This search looks for a formation energy of -2.37 eV/atom, within 0.10 eV/atom, among 9 crystals that contain molybdenum. Each candidate is calculated in turn with PBE in VASP. The following table lists the mean nearest-neighbour distance of every candidate from earlier calculations.

| candidate | mean nearest-neighbour distance (Å) |
|---|---|
| HfMoGe2 (Immm) | 2.64 |
| CaMgWMoO8 (I-4) | 1.90 |
| RhMo2 (fluorite) | 2.59 |
| LiNbMoO6 (R3) | 1.86 |
| Sr2TiMoO6 (I4/m) | 2.14 |
| NbMo2Si6 (C222) | 2.56 |
| Ti2FeMo (P2/m) | 2.56 |
| Co2Ru4WMo (P-6m2) | 2.61 |
| MnFeMo4B4 (P4/m) | 2.13 |

In earlier results for crystals that contain molybdenum, a larger mean nearest-neighbour distance usually accompanies a higher formation energy. Candidates are chosen with this in mind.

MnFeMo4B4 is calculated first. The result is -0.47 eV/atom. This exceeds the target. The next candidate has a smaller mean nearest-neighbour distance. We choose LiNbMoO6, with 1.86 Å, which yields -2.31 eV/atom. The target, -2.37 eV/atom, is thus met by this crystal. In total the search took two runs.